The goal is a mean nearest-neighbour distance of 2.10 Å, within 0.04 Å. We test 15 crystals of two elements one by one, using MACE-MPA-0 in MACE 0.3.16. The known mean atomic masses of the candidates are as follows.

```
candidate    structure  mean atomic mass (u)
VFe          CsCl type                    53
InCu3       Cu3Au type                    76
HfO          rock salt                    97
BiP        zinc blende                   120
Ga2O3              R3m                    37
RuGe2             Cmce                    82
NbP            WC type                    62
SrAg2      cubic Laves                   101
Al4Ge             R-3m                    36
NbAg3       Cu3Au type                   104
Sc2O3             Pbcn                    28
AlIr         CsCl type                   110
Ta5P6         P6_3/mcm                    99
AlAs              Pa-3                    51
NiRu              P3m1                    80
```

Earlier results for crystals of two elements show that a higher mean atomic mass mostly goes with a larger mean nearest-neighbour distance. This guides the choice.

The search begins with NiRu, which gives 2.56 Å. Since the value is too high, we try Al4Ge. Its mean atomic mass of 36 u is lower. The result is 2.48 Å. Too high, so a crystal with a lower mean atomic mass is tried: Sc2O3, at 28 u, which gives 2.08 Å. This crystal is the one sought, and the search stops.